The task: find the pressure at which the volume per atom of Y (hcp) comes to 30.66 Å³, within 0.20 Å³. The runs use PBE in VASP. We may pick from 0, 1.5, 3, 4.5 and 6 GPa. No other setting can be run.

At 0 GPa, the first run gives 32.82 Å³. We know that pressure lowers the volume per atom. The current value is too high. This points to 1.5 GPa as the next setting. The result is 31.69 Å³. Draw a straight line through the last two results. It hits the target at about 2.9 GPa. We run the nearest setting, 3 GPa, and get 30.69 Å³. The result matches 30.66 Å³ within the tolerance. We stop here.